Screening of crystals that contain niobium for a chosen shear modulus

This search covers 14 crystals that contain niobium. It looks for a shear modulus of 93 GPa, within 4 GPa. Each run is a PET-OMat-S calculation in UPET for a single candidate.

The following table gives the volume per atom of the candidates. These values come from earlier calculations.

| candidate | structure | volume per atom (Å³) |
|---|---|---|
| Ta3NbC4 | Cmmm | 11.3 |
| ZrNbC | P2/m | 15.7 |
| TaNb2C3 | Immm | 11.4 |
| HfTa2Nb2N5 | R3m | 11.1 |
| TaNbMo2 | Cmmm | 16.9 |
| TiTaNb2N4 | P4mm | 10.7 |
| NbCr4C5 | R-3m | 9.1 |
| NbSi3C4 | Cmmm | 9.4 |
| HfNbSi | Ima2 | 17.5 |
| Ta4NbMo3C6 | Pm | 12.0 |
| Ti4TaNb2Al9 | Pmmm | 16.4 |
| NbVC | P2/m | 12.6 |
| TiNb2N3 | I4/mmm | 10.6 |
| TiNbCo4 | R-3m | 12.4 |

Guide for the search: earlier results for crystals that contain niobium. In these, the shear modulus is mostly lower where the volume per atom is larger.

1. The first candidate is Ta4NbMo3C6. Its shear modulus comes out as 125 GPa.
2. Since the value is too high, ZrNbC follows. Its volume per atom of 15.7 Å³ is larger. The calculation gives 84 GPa.
3. The last result is too low. A crystal with a smaller volume per atom is next. This is NbVC, with a volume per atom of 12.6 Å³. It gives 95 GPa.

The condition is fulfilled by this crystal. No further candidates are examined.